## What biaxial strain in the (001) plane gives Cs2PtI6 (Fm-3m) the mean nearest-neighbour distance we want?

We want the biaxial strain in the (001) plane at which Cs2PtI6 (Fm-3m) has a mean nearest-neighbour distance of 3.0058 Å, to within 0.0010 Å, and we find it with r2SCAN calculations in GPAW. The choice is limited to the settings that can actually be calculated, namely -2.4, -1.2, 0, +1.2 and +2.4 %.

We start at 0 % and get 3.0172 Å. With the current value too high, we can use a simple physical fact. Stretching a crystal usually moves its atoms apart. Following this, the search moves to -2.4 % and obtains 2.9938 Å. On a straight line through the last two points, the target sits at about -1.2 %. The closest setting available is -1.2 %, with a result of 3.0056 Å. So -1.2 % is the answer, giving 3.0056 Å against a target of 3.0058 Å. It took three runs in all.

For reference, here are all the runs, in the order they were carried out.

| strain (%) | mean nearest-neighbour distance (Å) |
|---|---|
| 0 | 3.0172 |
| -2.4 | 2.9938 |
| -1.2 | 3.0056 |